Target: a volume per atom of 7.804 Å³ for FeCoNi2B4 (Pm), tolerance 0.008 Å³. Variable: strain along [100] under uniaxial stress. Calculations: r2SCAN in VASP. Runs are available only at the following settings: -3, -1.5, 0, +1.5 and +3 %.

At 0 %, the first result is 7.742 Å³. Stretching a crystal usually gives it more volume. With the value too low, this points to +3 % as the next setting. Result: 7.823 Å³. Since the target falls between the values at 0 % and +3 %, +1.5 % is chosen next. Result: 7.782 Å³. The results for the adjacent settings +1.5 % and +3 % enclose 7.804 Å³, yet each lies outside the tolerance. The closest result belongs to +3 % and amounts to 7.823 Å³. Joining the two results by a straight line gives an estimate of about +2.3 % for the target.